# Selecting from films with (11-20) faces that contain tellurium by electron affinity

We have 12 films with (11-20) faces that contain tellurium and want one with an electron affinity of 4.113 eV, give or take 0.040 eV. The electron affinity is obtained from PBEsol calculations in GPAW 26.7.0, for one candidate after another. Structural relaxation was carried out earlier with PBE and not repeated for these calculations.

The band gap of each candidate is known from earlier calculations and is listed below.

```
candidate,crystal structure,film,band gap (eV)
Pb3TeSeS(11-20),P3m1,6.6 Å,0.7
ZnCdTe2(11-20),R3m,4.5 Å,2.3
Cd2TeS(11-20),R3m,8.9 Å,1.3
Cd3Hg3Te2S4(11-20),–,"7 Å, S at the surface",0.6
Zn2CdTe3(11-20),P3m1,8.9 Å,1.6
GeSnTeSe(11-20),R3m,19.1 Å,0.5
SnPbTeSe(11-20),R3m,8.9 Å,0.9
ZnCdTeSe(11-20),P3m1,8.7 Å,1.5
Cd3Hg3Te2Se4(11-20),–,"7 Å, Se at the surface",0.8
Sn3Te2Se(11-20),P-3m1,4.5 Å,1.1
HgZnTe2(11-20),P3m1,9.0 Å,1.2
MgCd3Te2Se2(11-20),P3m1,6.8 Å,1.8
```

For films with (11-20) faces that contain tellurium, previous results suggest that the electron affinity is mostly smaller where the band gap is larger. The choice is guided by this. For the first candidate, Zn2CdTe3(11-20), the calculation gives 3.713 eV. The result lies below the target. We therefore move to HgZnTe2(11-20), with a smaller band gap of 1.2 eV, and obtain 4.093 eV. This is the crystal we were looking for, and the search ends here.